**Elastic constant C12 of TaC (rock salt) as a function of pressure**

The search determines the pressure at which the elastic constant C12 of TaC (rock salt) reaches 136.5 GPa to within 0.5 GPa, using PET-OMAD-S calculations in UPET. Values exist only at 0, 2.5, 5 and 7.5 GPa, with no intermediate settings.

At 0 GPa the result is 129.3 GPa.

A value below the target at the outermost setting leaves settings on one side only. The next, 2.5 GPa, yields 133.5 GPa.

By a straight line through the two latest runs, the target lies at about 4.3 GPa, so 5 GPa is next, giving 136.8 GPa.

The target of 136.5 GPa is thus met within the tolerance.

The runs described above are listed below in the order performed.

```
pressure (GPa)  C12 (GPa)
0                   129.3
2.5                 133.5
5                   136.8
```